# Finding a target work function among films with (111) faces

Which of these 13 films with (111) faces reaches a work function of 5.020 eV within 0.100 eV? Running them in turn with PBE in VASP.

Known from earlier runs: the mean nearest-neighbour distance of each candidate. See the table.

```
candidate    crystal structure                     film  mean nearest-neighbour distance (Å)
K(111)                     bcc                   12.1 Å                                4.460
MnNi3(111)          Cu3Au type                    6.2 Å                                2.491
K3In(111)                    –  12 Å, In at the surface                                3.917
AuBi2(111)            fluorite                    8.2 Å                                3.037
Au2Ru3(111)                  –  11 Å, Au at the surface                                2.643
ScPt3(111)          Cu3Au type                    9.2 Å                                2.784
CeSn3(111)          Cu3Au type                    5.4 Å                                3.187
Pd3Sn(111)          Cu3Au type                    4.7 Å                                2.797
YB6(111)                 Pm-3m                    7.1 Å                                1.797
Co(111)                      –  14 Å, Co at the surface                                2.453
NiCu2(111)            fluorite                    9.5 Å                                2.344
Al3Ag(111)          Cu3Au type                    9.4 Å                                2.857
Pt(111)                      –  12 Å, Pt at the surface                                2.794
```

Earlier results on films with (111) faces: as the mean nearest-neighbour distance rises, the work function mostly falls. A larger mean nearest-neighbour distance usually means a smaller work function. This guides which candidate to try. Started with MnNi3(111). Got 4.757 eV. Under target, so smaller mean nearest-neighbour distance next. Candidate NiCu2(111), mean nearest-neighbour distance 2.344 Å. Result: 4.980 eV. This crystal is the one we wanted. Search done after two runs.